At which biaxial strain in the (010) plane does the density of W3C (Pnma) come to 18.68 g/cm³, within 0.03 g/cm³? This is determined by calculations with LDA in SIESTA. Only -2.4, -1.6, -0.8 and 0 % are available as settings for the runs.

A first run at 0 % gives a value of 18.47 g/cm³. The result so far is too low, and stretching a crystal usually lowers its density. On that basis the search continues with -0.8 %, which returns 18.62 g/cm³. The value moved toward the target without reaching it. A run further on, at -2.4 %, yields 18.85 g/cm³. Runs at -2.4 % and -0.8 % lie on either side of the target. At -1.6 %, in between, the value is 18.75 g/cm³. No available setting meets the target. Settings -1.6 % and -0.8 % are adjacent and bracket 18.68 g/cm³, yet both miss it by more than the tolerance. Closest result: -0.8 %, with 18.62 g/cm³. A straight line between the two results crosses the target near -1.17 %.